## Search over pressure for a chosen density of states near the Fermi level of HfCo2 (cubic Laves)

I search for the pressure that gives HfCo2 (cubic Laves) a density of states near the Fermi level of 1.190 states/eV per atom (tolerance 0.004 states/eV per atom), calculating with PW91 in FLEUR. Before these calculations I had relaxed all crystal structures with LDA. The settings available to me are 0, 3, 6, 9 and 12 GPa, and no others.

Run 1, at 0 GPa, gives 1.266 states/eV per atom. Result of the first run too high, and that run used the extreme setting at its end of the range. So I can only move one way. 6 GPa gives 1.218 states/eV per atom. The linear estimate from the last two runs is about 9.5 GPa. Nearest setting available: 9 GPa. Result: 1.197 states/eV per atom. That moved the right way but not far enough, so I go further, to 12 GPa. It gives 1.177 states/eV per atom. I end the search without a match. 1.190 states/eV per atom lies between the results for 9 GPa and 12 GPa, which are neighbours, yet both miss by more than the tolerance. 9 GPa comes nearest with 1.197 states/eV per atom. Interpolating linearly between them, I would expect 1.190 states/eV per atom at about 10.1 GPa.